We want to find the pressure that brings the minimum direct gap of ZrHfS4 (P-3m1) to 1.25 eV, within 0.01 eV. The minimum direct gap is calculated with PBE+D3(BJ), using GPAW. The available settings are limited to 0, 1, 2 and 4 GPa, and no runs are possible between or beyond them.

Starting at 0 GPa, the calculation gives 1.41 eV. The starting setting sat at the edge of what is available, and the value it produced is too high. That leaves only settings on one side. Running 2 GPa next gives 1.25 eV. The value falls within the tolerance of the target, which completes the search in two runs.